For MgCd2SnO4 (P4mm), the task is to tune the pressure until the lattice parameter c is 6.91 Å to within 0.02 Å. The calculations were done with PBE in the unnamed code. The calculations can only be done at 0, 2.5, 5, 7.5 and 10 GPa. Any answer has to come from that set.

I started at 10 GPa and got 6.87 Å.

The value so far is too low. Since pressure usually shortens the lattice parameters, the next setting to try is 7.5 GPa, which gave 6.98 Å. That's where the search stops, with no setting inside the tolerance. The target, 6.91 Å, lies between what 7.5 GPa and 10 GPa give, and those two are neighbours. 10 GPa is the closer of the pair at 6.87 Å, and linear interpolation puts the crossing near 9.1 GPa.